Using the unnamed code with PBE, we search for the biaxial strain in the plane normal to [111] at which the shortest interatomic distance of CdTe (rock salt) comes to 3.054 Å within 0.003 Å. Runs can be carried out at -1.78, -0.86, 0 and +4.83 % but not in between or beyond these settings.

The search begins at 0 %, with a result of 3.063 Å. So far the value is too high. Since stretching a crystal usually moves its atoms apart, the next run moves to the side that this points to, with -1.78 %, and gives 3.047 Å.

A straight line through the last two runs reaches the target at about -1.00 %. The nearest available setting is -0.86 %, which gives 3.055 Å. That is within the tolerance, so the search stops here.

All runs mentioned above appear in the table below, arranged in the order in which they were performed.

| strain (%) | shortest distance (Å) |
|---|---|
| 0 | 3.063 |
| -1.78 | 3.047 |
| -0.86 | 3.055 |